## Selecting from crystals that contain fluorine for a required minimum direct gap

The aim is to find which of 8 crystals that contain fluorine has a minimum direct gap of 7.746 eV to within 0.200 eV. Candidates are taken one at a time and calculated with rev-vdW-DF2 in VASP. Structural relaxation was done beforehand with PBEsol. For every candidate we already know the mean atomic mass, as listed below.

```
candidate  structure  mean atomic mass (u)
Cd3Br4F2      I4/mmm                  77.2
AlF3            R-3c                  21.0
BaMgF4          R-3m                  39.6
BaHgF4          R-3m                  69.0
BaCdF4          R-3m                  54.3
BaZnF4          R-3m                  46.5
KYF4            R-3m                  34.0
Ba2SrF6        P-3m1                  52.9
```

In crystals that contain fluorine, as earlier results show, the minimum direct gap mostly decreases as the mean atomic mass becomes higher. This served as our guide in the search.

1. The search begins with BaZnF4. Its minimum direct gap is 4.380 eV.
2. The last result falls short, so we go to AlF3, where the mean atomic mass is lower (21.0 u). The calculation gives 7.774 eV.

This is within the tolerance of the target value, so this crystal is the one we wanted and no further candidates need to be checked.